Target: a strain normal to the plane of −1.1 % for AlInCu2O4 (P2/m), within 0.1 %, to be reached by adjusting the biaxial strain in the (100) plane. Runs use SevenNet-l3i5 in SevenNet 0.13.0. Calculations are available at -1, -0.5, +0.5 and +1 % and at no other settings.

The first run, at +0.5 %, gives −0.5 %.

A crystal that is stretched in a plane usually gets thinner across it. With the current value too high, that points to +1 %, which gives −1.1 %. Target reached within the tolerance after two runs, so no further runs are needed.